# Finding the strain along [100] under uniaxial stress at which Al13Os4 (C2/m) reaches a target transverse strain

This section seeks the strain along [100] under uniaxial stress that brings the transverse strain of Al13Os4 (C2/m) to -0.202 %, within 0.040 %. The calculations are done with PBE in VASP. Within this work, runs are possible at -1.5, -0.75, +0.75 and +1.5 % and at no other settings.

First, -1.5 % is tried, giving 0.366 %. It is known that a crystal that is stretched in one direction usually shrinks across it. With the present value too high, the next run therefore uses -0.75 %, which yields 0.181 %.

Drawing a straight line through the last two results puts the target at about +0.80 %, so the next run is at +0.75 %, the nearest setting available. It gives -0.176 %. The tolerance is satisfied at this point, which concludes the search.

Gathered here, in order of execution, are all the runs discussed in the preceding paragraphs.

```json
[
  {"strain (%)": -1.5, "transverse strain (%)": 0.366},
  {"strain (%)": -0.75, "transverse strain (%)": 0.181},
  {"strain (%)": 0.75, "transverse strain (%)": -0.176}
]
```